We look among 11 crystals of space group R-3m for a volume per atom of 23.11 Å³ within 0.50 Å³, calculating one candidate after another with rev-vdW-DF2 in VASP 6.6.1.

The mean atomic mass, already known, is listed for each candidate:

```
candidate	mean atomic mass (u)
Pb2TeSe	155.2
Al4Se3	49.3
HgCl2	90.5
Ga2GeTe4	103.2
IN2O	42.7
Pb4As2Te2S5	107.2
P2Te2S	69.8
TaS2	81.7
NiSb2Te4	116.1
CdMoCl6	52.6
HfSe2	112.1
```

The choice is guided by earlier results for crystals of space group R-3m: a higher mean atomic mass mostly means a larger volume per atom.

The first run, for Ga2GeTe4, gives 27.20 Å³. Too high, hence P2Te2S, with mean atomic mass 69.8 u, which is lower. It gives 23.22 Å³. This matches 23.11 Å³ within the tolerance, so this crystal is the one looked for.